A search over films that contain silicon for a given ionisation energy

Using PBE in GPAW, the ionisation energy of 12 films that contain silicon is calculated one at a time until one comes to 4.873 eV, within 0.100 eV.

For reference, these are the band gaps of the candidates, known from earlier calculations:

| candidate | crystal structure | film | band gap (eV) |
|---|---|---|---|
| Si4F(111) | – | 13 Å, H-capped, F at the surface | 0.841 |
| HfSiC2(11-20) | P3m1 | 6.6 Å | 0.986 |
| Si7Se2S12(110) | – | 14 Å, Se at the surface | 2.125 |
| SiGe(110) | Imm2 | 10.3 Å, H-capped | 0.748 |
| SrCaAl4Si4(11-20) | – | 8 Å, Sr at the surface | 0.341 |
| SiGeO4(010) | Cc | 8.9 Å | 4.034 |
| BeSiN2(110) | I-42d | 7.2 Å | 2.304 |
| Si3S2O4(100) | – | 8 Å, S at the surface | 4.511 |
| SiGeSn2(001) | C2/m | 7.5 Å, H-capped | 0.748 |
| ZnSiN2(11-20) | R3m | 7.6 Å | 1.214 |
| Li4SiGeS6(010) | Cm | 11.8 Å | 2.402 |
| Si2Ge2SnC(010) | Cm | 3.7 Å | 0.740 |

For films that contain silicon, earlier results suggest that the band gap and the ionisation energy mostly rise together: a larger band gap tends to mean a higher ionisation energy. I chose the candidates with this in mind.

The first calculation, for Li4SiGeS6(010), gave 5.967 eV.

Since the result is above the target, I moved to a smaller band gap and took ZnSiN2(11-20) (1.214 eV), which gave 5.520 eV.

The result lies above the target. The next candidate was Si2Ge2SnC(010), with a smaller band gap of 0.740 eV, and it gave 4.801 eV.

Since that is close enough to 4.873 eV, this crystal is the one the search was meant to find, and the search ends after three runs.